### A survey of crystals of space group Cm in search of a wanted effective electron mass

The task is to pick, from 14 crystals of space group Cm, a crystal with an effective electron mass of 0.23 mₑ within 0.02 mₑ. We calculate the effective electron mass with LDA in VASP 6.6.1, one candidate at a time.

Earlier calculations give the minimum direct gap for every candidate, as listed in the following table.

```
candidate	minimum direct gap (eV)
Zn7Te5SeS	0.979
Zn6Te3SeS2	0.951
Al2Ga3InN6	2.024
Sc3InO6	3.748
AlIn3N4	0.489
Al3Ga4As7	1.052
AlGa2In3P6	1.042
YSc3InN5	1.225
Cs2Hg2Sb2SeS5	1.311
AlGa2In2As5	0.331
ZnPb2SeS2	0.984
ScAlN2	2.302
Al2Cd3SiO8	1.195
ScAlGa2O6	3.490
```

Since earlier results for crystals of space group Cm show that a larger minimum direct gap mostly goes with a larger effective electron mass, this trend serves as a guide in the search.

1. We begin with Zn6Te3SeS2, which gives 0.12 mₑ.
2. The value lies below the target, so the next candidate should have a larger minimum direct gap. We choose Cs2Hg2Sb2SeS5 (1.311 eV) and obtain 0.25 mₑ.

This is the crystal we wanted, and the search ended after two runs.